The question is at which biaxial strain in the (001) plane the strain normal to the plane of Al2Ni3Ag3 (Pmm2) reaches 1.361 %, within 0.300 %. We answer it with PET-OMat-S calculations in UPET 0.3.1. Only the settings -2, -1, +1 and +2 % can be used here, so any value in between has to be judged from these runs.

The first run, at +1 %, gives −1.259 %. At this point the result is too low. It is known that a crystal that is stretched in a plane usually gets thinner across it. Following that, the next run uses −2 %, and the value there is 2.907 %. Fitting a straight line to the last two runs gives about −0.9 %. The nearest available setting, −1 %, yields 1.402 %. That meets the target within the tolerance, which ends the search after three runs.